## Screening crystals that contain tin for a target density

In this exercise we look among 10 crystals that contain tin for one with a density of 4.174 g/cm³, within 0.100 g/cm³. The density is calculated for one candidate at a time with rev-vdW-DF2 in VASP.

For each candidate we already know the mean atomic mass, as listed below.

```
candidate     structure  mean atomic mass (u)
ZrSn2S6            C2/m                  57.9
GeSnN2            P-6m2                  54.8
WSnTe4             P3m1                 135.5
CuAu2Sn           P-6m2                 144.0
SnPbI4             R-3m                 138.9
Sn4Te3Se5          P3m1                 104.4
TaW2SnS8          P-6m2                  77.0
Sn4AsS2Cl            Pm                  81.2
SnPbCS             P3m1                  92.5
ZrTi2Sn2Se10       C2/m                  80.9
```

For crystals that contain tin, earlier results suggest that a higher mean atomic mass mostly goes with a higher density. This trend helps us decide which candidate to try next. Our first choice is ZrTi2Sn2Se10. Its density is 5.501 g/cm³. Too high. A crystal with a lower mean atomic mass should bring us closer, so we try ZrSn2S6 with 57.9 u, which gives 4.171 g/cm³. With this result the search is over, because this crystal is the one being sought.